Problem: which of 11 crystals of space group Cc has a minimum optical phonon frequency of 60.32 cm⁻¹, within 3.00 cm⁻¹? We calculate the minimum optical phonon frequency one candidate at a time, with PBE in VASP.

Earlier calculations provide one number per candidate, the bulk modulus. The table shows them.

| candidate | bulk modulus (GPa) |
|---|---|
| TiSiN2O | 112.2 |
| SnCO4 | 43.1 |
| ZrSiN2O | 125.9 |
| SnSiO4 | 20.7 |
| ZnSnAsP | 59.4 |
| Ge2CSO | 46.3 |
| LiPSe2 | 19.4 |
| GaCuSeS | 66.9 |
| InCuSeS | 58.4 |
| AlAgSeS | 57.3 |
| SiSnN2O | 74.0 |

For crystals of space group Cc, earlier results link the bulk modulus to the minimum optical phonon frequency. A higher bulk modulus mostly comes with a higher minimum optical phonon frequency. The search follows this trend.

First we take SiSnN2O. Its minimum optical phonon frequency is 114.30 cm⁻¹. Too high. Next comes LiPSe2, with a lower bulk modulus of 19.4 GPa. It yields 60.09 cm⁻¹. This lies within the tolerance. The search therefore stops at this crystal.